## Searching crystals of three elements for a target mean nearest-neighbour distance

The task is to find, among 14 crystals of three elements, one with a mean nearest-neighbour distance of 2.463 Å, to within 0.030 Å. Each candidate is calculated separately with PBE in CP2K. For all candidates the mean atomic mass is known beforehand. The table below gives it.

| candidate | structure | mean atomic mass (u) |
|---|---|---|
| Cs3FeF6 | Fm-3m | 57 |
| MgCd7Se8 | P3m1 | 90 |
| Sr4TeSe3 | Pm-3m | 89 |
| TiMoN2 | Imm2 | 43 |
| YTaO4 | C2/m | 56 |
| Ta3NbO10 | Amm2 | 57 |
| CrWO6 | Pmma | 41 |
| YTaO4 | P2_1/c | 56 |
| MoSi2C3 | Imm2 | 31 |
| Ga3Sb2P | I4/mmm | 81 |
| In4SbAs3 | P3m1 | 101 |
| HfSnO4 | P2_1/m | 60 |
| Al3GaSb4 | P-43m | 80 |
| TaNb3P4 | C2/m | 73 |

Within crystals of three elements, the mean nearest-neighbour distance has mostly been larger where the mean atomic mass is higher, according to earlier results. This rule, limited to crystals of three elements, steers the choice of candidates.

For In4SbAs3, the first candidate, the calculated mean nearest-neighbour distance is 2.714 Å.

That is too high, so the next candidate has a lower mean atomic mass: Sr4TeSe3, with 89 u. It gives 3.218 Å.

This is a step in the wrong direction. For Sr4TeSe3 the mean atomic mass did not predict the result well, which shows that other factors matter too. The search goes on. Since the result lies above the target, we turn to a crystal with a lower mean atomic mass. This is YTaO4 (P2_1/c), at 56 u, and it gives 2.013 Å.

A linear estimate from the last two results places the target near a mean atomic mass of 68 u. The closest remaining candidate is TaNb3P4, at 73 u. It gives 2.478 Å.

This is close enough to 2.463 Å, so this crystal is the answer to the search.